# Selecting from crystals that contain titanium by target density of states near the Fermi level

Among 13 crystals that contain titanium, the task is to find a crystal whose density of states near the Fermi level is 0.49 states/eV per atom to within 0.02 states/eV per atom. The density of states near the Fermi level is calculated with PBE, in GPAW 26.7.0, candidate by candidate. For each candidate, the mean nearest-neighbour distance from earlier calculations is as follows.

| candidate | mean nearest-neighbour distance (Å) |
|---|---|
| Ti2NbMoC4 (P2/m) | 2.178 |
| TiRuSn (P6_3/mmc) | 2.692 |
| TiVC2 (P-6m2) | 2.103 |
| TiZn3 (Cu3Au type) | 2.770 |
| TiNbCN (R3m) | 2.165 |
| Ti2AlGa (Pmmm) | 2.810 |
| KTiSO (Pmm2) | 2.235 |
| TiAlCoAg (P4mm) | 2.582 |
| TiNbSi (P3m1) | 2.545 |
| TiTaSi3Ge (C2) | 2.577 |
| TiMoSi2Ge2 (C2) | 2.566 |
| TiTaSiC (R3m) | 2.292 |
| TiTa3B4 (Pm-3m) | 2.292 |

Earlier results suggest that, within crystals that contain titanium, the density of states near the Fermi level is mostly higher where the mean nearest-neighbour distance is larger. This informs the next choice.

The first candidate is TiAlCoAg, with a density of states near the Fermi level of 0.81 states/eV per atom. The last result is too high, so a crystal with a smaller mean nearest-neighbour distance comes next: KTiSO, at 2.235 Å. It gives 0.48 states/eV per atom. Close enough to 0.49 states/eV per atom, so this crystal is the one looked for.